### Finding a target formation energy among crystals that contain zirconium

Which of 10 crystals that contain zirconium has a formation energy of -1.603 eV/atom, within 0.070 eV/atom? The formation energy is calculated for one candidate at a time, with r2SCAN in VASP 6.6.1.

Earlier calculations give the mean nearest-neighbour distance of each candidate. The table lists them.

| candidate | structure | mean nearest-neighbour distance (Å) |
|---|---|---|
| MgZrAl2O6 | P4/mmm | 1.950 |
| ZrTi3Se8 | P-4m2 | 2.529 |
| ZrTiC | R3m | 2.184 |
| KLaZrSnO6 | I-4 | 2.176 |
| ZrGe3O8 | Cmmm | 1.961 |
| ZrHfPb2O6 | R3m | 2.112 |
| ZrHf2CN2 | I4mm | 2.267 |
| Zr3TiO8 | Pmm2 | 2.001 |
| Zr3HfS8 | R-3m | 2.558 |
| Mg2ZrSnO6 | Fm-3m | 2.173 |

Among crystals that contain zirconium, a larger mean nearest-neighbour distance mostly goes with a higher formation energy. Earlier results show this. We use it to pick the next candidate.

The first candidate is ZrHfPb2O6. Its formation energy comes out at -2.811 eV/atom.

Too low. We move to a larger mean nearest-neighbour distance and pick ZrHf2CN2 (2.267 Å). The result is -1.764 eV/atom.

That is too low. So a crystal with a larger mean nearest-neighbour distance comes next: ZrTi3Se8, whose mean nearest-neighbour distance is 2.529 Å. It gives -1.169 eV/atom.

Summary of the search: three runs in total, and no crystal found. Judging by the results and the guiding rule, the wanted mean nearest-neighbour distance lies between 2.267 Å and 2.529 Å. No untried candidate has a value in this interval. Nearest was ZrHf2CN2, with -1.764 eV/atom.